The task is to bring the maximum zone-centre vibration frequency of ZrZnN2 (P3m1) to 696.74 cm⁻¹, within 1.00 cm⁻¹, by changing the share of Zr replaced by Ti. Each run is an r2SCAN calculation in the unnamed code. The choice is limited to 0, 33.3, 66.7 and 100 %. A run at a setting in between is not possible.

At 66.7 %, the first run gives 699.51 cm⁻¹. This is too high. One run does not show which way to go, so we try 33.3 %. It gives 692.88 cm⁻¹. No setting meets the target. The target of 696.74 cm⁻¹ lies between the results for 33.3 % and 66.7 %, which are neighbours. Neither result is within the tolerance. The closest is 66.7 %, with 699.51 cm⁻¹. A straight line between the two results reaches 696.74 cm⁻¹ at about 53 %.